Target formation energy among crystals of space group Pmn2_1

Among 12 crystals of space group Pmn2_1, we search for one with a formation energy of -1.353 eV/atom, within 0.070 eV/atom. Candidates are calculated one at a time with SevenNet-0+D3(BJ) in SevenNet 0.13.0.

The table lists the mean nearest-neighbour distance of the candidates, taken from earlier calculations.

```
candidate  mean nearest-neighbour distance (Å)
SiGeO4                                  1.8213
MgZnSe2                                 2.4848
MgZnO2                                  1.9780
Bi2S2ICl                                2.7716
BiSbS2I2                                2.7775
SnO                                     2.1458
GePbO4                                  1.9820
GeSnO4                                  1.9498
Sb4Se3S3                                2.6223
AlAuSe2                                 2.4413
PbO                                     2.2555
Sb4Se5S                                 2.6858
```

For crystals of space group Pmn2_1, earlier results show mean nearest-neighbour distances and formation energies rising together in most cases, and the choice of candidates follows this.

The search begins with MgZnSe2, at -0.946 eV/atom. Too high, so we move to a smaller mean nearest-neighbour distance: SnO, with 2.1458 Å, gives -1.318 eV/atom. This crystal satisfies the target within tolerance and is the one sought.